**Search for the biaxial strain in the (001) plane that gives Mn3Al (I4/mmm) the wanted net spin moment per atom**

Calculations with optB86b-vdW (VASP 6.6.1) were used to establish which biaxial strain in the (001) plane brings the net spin moment per atom of Mn3Al (I4/mmm) to 0.35 μB, with a tolerance of 0.01 μB. Only the settings -2, -1, 0, +1 and +2 % were accessible in the calculations.

The first run, at -1 %, gives 0.37 μB. Because the value is too high and one point alone gives no direction, the next run is placed at +1 %. It yields 0.32 μB. A linear estimate from the last two points puts the target near -0.2 %, so the next run is at 0 %, the closest available setting. It yields 0.35 μB. The result meets the target of 0.35 μB within the tolerance, which ends the search.